We searched for the biaxial strain in the (001) plane that brought the minimum direct gap of SiPbO3 (cubic perovskite) to 2.75 eV, within 0.05 eV, using LDA calculations performed with Elk 10.4.9. Before the properties were calculated, each structure had been relaxed at the r2SCAN level. The grid of settings comprised -4.5, -3, -1.5 and 0 % only.

The first run, at 0 %, gave 3.11 eV. Since the result from the extreme setting used first was too high, all remaining candidates lay on one side of it. The run with −1.5 % followed and yielded 2.89 eV. A linear estimate from the last two runs placed the target near −2.5 %, so the next run was made at −3 %, the closest available setting. It gave 2.64 eV. The settings −3 % and −1.5 % are neighbours, and the target of 2.75 eV lay between their results. Neither result fell within the tolerance, so the search ended without a match. The closest was −3 % at 2.64 eV. A linear estimate between the two put the target near −2.3 %.